Target: a strain normal to the plane of 0.845 % for Y2ScInN4 (Cm), with a tolerance of 0.200 %. The setting to vary is the biaxial strain in the (001) plane, and the calculations use r2SCAN in the unnamed plane-wave code. The settings available for the runs are -2, -1, +1 and +2 %, and no others.

The search opens with a run at +1 %, which gives -0.761 %. So far the result is too low. We know that a crystal that is stretched in a plane usually gets thinner across it, so the next run uses -2 %. It gives 1.603 %.

Following a straight line through the two latest results, the target should lie near -1.0 %. The run at -1 %, the nearest setting, gives 0.767 %. With 0.767 % at -1 %, the target is met. In total we needed three runs.